**Finding the biaxial strain in the (001) plane that gives ZnWO4 (P2/c) the wanted effective electron mass**

For ZnWO4 (P2/c), we search for the biaxial strain in the (001) plane that gives an effective electron mass of 1.222 mₑ, with a tolerance of 0.009 mₑ. The calculations use PBEsol in SIESTA. Structure relaxation was done beforehand, using PBE. Calculations are limited to this set: -0.5, 0, +0.5 and +1 %.

At 0 %, our first calculation gives 1.273 mₑ. The value is above the target, but from a single run we cannot tell the direction. A second run at −0.5 % gives 1.362 mₑ. A linear estimate from the last two runs points to about +0.29 %. We take +0.5 %, the closest available setting, and get 1.221 mₑ. That is close enough to 1.222 mₑ, and the search ends after three runs.